Finding the biaxial strain in the (0001) plane at which SrSnB2O6 (R-3) has the required density

This section looks for the biaxial strain in the (0001) plane at which the density of SrSnB2O6 (R-3) is 4.312 g/cm³, within 0.005 g/cm³. All runs use PBE in ABINIT 10.8.3. The accessible settings are limited to 0, +1, +2 and +3 %, and no intermediate values can be run.

Starting at 0 %, the result is 4.387 g/cm³. Because stretching a crystal usually lowers its density, a value that is too high indicates which side to search next. The choice is +1 %, giving 4.351 g/cm³. Drawing a straight line through the last two results points to about +2.1 %. At +2 %, the nearest setting available, the result is 4.314 g/cm³. This meets the target of 4.312 g/cm³ within the tolerance, and no further runs are needed after three runs.

Below, each run described above appears in the sequence in which it was performed.

| strain (%) | density (g/cm³) |
|---|---|
| 0 | 4.387 |
| 1 | 4.351 |
| 2 | 4.314 |